At which pressure does the volume per atom of BeO (wurtzite) reach 6.591 Å³, within 0.030 Å³? Calculations with PBEsol in VASP 6.6.1 answer this. Calculations can be run at 0, 5, 10 and 20 GPa and at no other settings.

A first run at 0 GPa yields 6.889 Å³.

So far the value is too high. Given that pressure lowers the volume per atom, 10 GPa is run next and produces 6.602 Å³.

With this result inside the tolerance, the search for 6.591 Å³ is complete.